Searching among crystals with the rock-salt structure for a crystal with a chosen maximum zone-centre phonon frequency without LO shift

Which of 10 crystals with the rock-salt structure has a maximum zone-centre phonon frequency without LO shift of 270 cm⁻¹, to within 10 cm⁻¹? The maximum zone-centre phonon frequency without LO shift is calculated for one candidate after another with revPBE in Quantum ESPRESSO.

Listed here is volume per atom for the candidates, as found in earlier calculations.

| candidate | volume per atom (Å³) |
|---|---|
| LaBi | 37.6 |
| ScN | 11.6 |
| ZrN | 12.2 |
| SrS | 28.5 |
| LuS | 19.6 |
| SrSe | 32.2 |
| YBi | 32.3 |
| LuTe | 27.9 |
| HfN | 11.8 |
| HfB | 14.3 |

Guiding the choice is a rule from earlier results for crystals with the rock-salt structure: as volume per atom rises, maximum zone-centre phonon frequency without LO shift mostly falls. Starting with ZrN, the calculation gives 467 cm⁻¹. Since the result is too high, LuTe is chosen next for its larger volume per atom of 27.9 Å³, and it gives 139 cm⁻¹. Joining the last two results by a straight line gives a volume per atom of about 21.6 Å³. LuS, with 19.6 Å³, is nearest among those left and yields 265 cm⁻¹. With this result the crystal that was looked for has been found.